There are 12 crystals that contain silver to choose from, and the one wanted has a band gap of 0.9 eV, to within 0.1 eV. Its band gap is found by calculations with G0W0@PBEsol in VASP 6.6.1, done for one candidate after another. Before these calculations, the crystal structures were relaxed with PBEsol, which is another method.

The following table gives the mean atomic mass of all candidates, which is known beforehand.

```
candidate    structure  mean atomic mass (u)
ScAgO2        I4_1/amd                    46
GaAgSeS     I2_12_12_1                    72
GaAgSe2          I-42d                    84
NaGa2AgSe4         I-4                    73
NaAgCl2         P4/mmm                    50
KAgO2           P2_1/c                    45
AlGaAg2O4        P-3m1                    47
AlAgO2        P6_3/mmc                    42
LiAgF2            R-3m                    38
AgGaS2           I-42d                    60
ScAgO2        P6_3/mmc                    46
GaAgO2            R-3m                    52
```

Among crystals that contain silver, the band gap has mostly been found to decrease as the mean atomic mass becomes higher in earlier results, so this helped decide which candidate to try next.

The first candidate is NaGa2AgSe4, and its band gap comes out as 1.9 eV. The value is too high. The next choice is therefore GaAgSe2, which has a higher mean atomic mass of 84 u, and its result is 1.0 eV. Since this lies within the tolerance, this crystal is the one being searched for.